# Target lattice parameter a of GaCd2AgS4 (I-42m) and the corresponding share of S replaced by Se

At what share of S replaced by Se does GaCd2AgS4 (I-42m) have a lattice parameter a of 5.8364 Å, within 0.0100 Å? This is determined by calculation, using PBEsol in the unnamed code. For this study, calculations are possible at 0, 25, 50, 75 and 100 % and at no other setting.

We began at 50 %, which gives 5.8667 Å.

The value is above the target. With only one point the direction is unknown, so we tried 25 %, which gives 5.8075 Å. Neither 25 % nor 50 % gives a result within tolerance, although the target of 5.8364 Å lies between them and no setting sits between the two. The closer of the pair is 25 %, with 5.8075 Å. Interpolating linearly gives an estimate of about 37 %.